At which share of Mo replaced by W does the volume per atom of NbMo3Se8 (Pmm2) reach 20.080 Å³, within 0.007 Å³? This is answered with PBE+D3(BJ) calculations in VASP. The available settings are 0, 33.3, 66.7 and 100 %. Runs at other values are not possible.

Starting at 0 %, the value comes out as 19.961 Å³. Next run: 66.7 %, which gives 20.076 Å³. It was chosen because the first run used a setting at one end of the range and gave too low a value, so all remaining candidates lie on one side. Since this lies within the tolerance, the setting is accepted and the search ends.